### The bulk modulus of crystals that contain silver: a targeted search

The question addressed here is which of 10 crystals that contain silver has a bulk modulus of 25 GPa, within 3 GPa. The bulk modulus is calculated with PET-MAD-S 1.6 in UPET, one candidate at a time. Earlier calculations provide the formation energy for each candidate, as given in the following table.

```json
[
  {"candidate": "CdAg5Sn2 (Pmm2)", "formation energy (eV/atom)": 0.0248},
  {"candidate": "TiAg4Se4 (I-42m)", "formation energy (eV/atom)": -0.4868},
  {"candidate": "Cu4AgSn (F-43m)", "formation energy (eV/atom)": 0.0385},
  {"candidate": "Ag3AsSe4 (Pmn2_1)", "formation energy (eV/atom)": -0.1183},
  {"candidate": "CuAg2Sn (Pmn2_1)", "formation energy (eV/atom)": 0.0859},
  {"candidate": "In5AgAu4 (Pm)", "formation energy (eV/atom)": -0.1688},
  {"candidate": "Cs2TiAg2Se4 (P4_2/mcm)", "formation energy (eV/atom)": -1.1224},
  {"candidate": "InCuAg5Sn (Pmm2)", "formation energy (eV/atom)": 0.0262},
  {"candidate": "NaAg3I4 (P-43m)", "formation energy (eV/atom)": -0.6877},
  {"candidate": "In2Ag7Au2Sn (Amm2)", "formation energy (eV/atom)": 0.0397}
]
```

In earlier results for crystals that contain silver, the formation energy and the bulk modulus mostly rise together: a higher formation energy goes with a higher bulk modulus. This is used to select candidates. Starting with CdAg5Sn2, the calculation gives a bulk modulus of 74 GPa. Since the value is too high, a candidate with a lower formation energy follows, namely NaAg3I4 with −0.6877 eV/atom. The calculation gives 22 GPa. Having reached the target after two runs, the search ends with this crystal.